**Locating a wanted electron affinity among sheets that contain chlorine**

The task is to find which of 13 sheets that contain chlorine has an electron affinity of 3.52 eV, to within 0.10 eV. Calculations with PBEsol in the unnamed plane-wave code give the electron affinity of one candidate at a time. The following table reports the band gap of each candidate as known from earlier calculations.

| candidate | band gap (eV) |
|---|---|
| MgNiCl4 | 1.2 |
| NiHgCl4 | 1.2 |
| CaHCl | 3.8 |
| NbAgCl6 | 1.3 |
| NaNbCl6 | 2.3 |
| MgZnCl4 | 4.6 |
| PdPtBrCl3 | 1.3 |
| ZnCl2 | 4.6 |
| Mg2Zn2Br7Cl | 3.7 |
| LiNbCl6 | 2.2 |
| CrClO | 0.6 |
| RbNbCl6 | 2.2 |
| CdNiCl4 | 1.2 |

The search draws on a trend among sheets that contain chlorine: in earlier results, those with a larger band gap mostly show a smaller electron affinity.

1. The first candidate is CdNiCl4, and its electron affinity is 5.54 eV.
2. That is too high, so the next candidate has a larger band gap: CaHCl, at 3.8 eV. It gives 2.62 eV.
3. Since the value is too low, the search moves to LiNbCl6, whose band gap is smaller at 2.2 eV. Its result is 5.26 eV.
4. From the last two results, a linear estimate places the target at a band gap of about 3.3 eV. We choose Mg2Zn2Br7Cl, whose band gap of 3.7 eV is nearest, and obtain 3.51 eV.

This crystal is the one the search looks for, so the search ends.